# Adjusting pressure to reach a chosen density in HfGeO4 (I4_1/a)

This search varies the pressure for HfGeO4 (I4_1/a). The target density is 8.74 g/cm³, within 0.03 g/cm³. Each run is a calculation with PBEsol in VASP. Only the settings 0, 5, 10 and 20 GPa can be computed.

Run 1 is at 0 GPa. It gives 8.55 g/cm³. The value so far is too low. Since pressure raises the density, the next setting is 5 GPa. It gives 8.73 g/cm³. The result is close enough to the target. No further run is needed.